Matching a target minimum direct gap in Al2GaAs2P (P3m1) by varying the biaxial strain in the (0001) plane

The minimum direct gap of Al2GaAs2P (P3m1) is to be brought to 0.7 eV, within 0.1 eV. The required biaxial strain in the (0001) plane is found by runs with PBE, done in VASP. Calculations can be carried out at 0, +0.75, +1.5 and +2.25 %, and at no other settings.

The first run is made at 0 %. It gives 1.1 eV.

Too high a value was returned by the first run. That run had been made at an extreme setting. For this reason the remaining candidates all lie on one side, and +1.5 % is taken next. The result is 0.9 eV.

The target is approached but not reached. A run further on, at +2.25 %, gives 0.7 eV.

The tolerance is met, so no further runs are needed.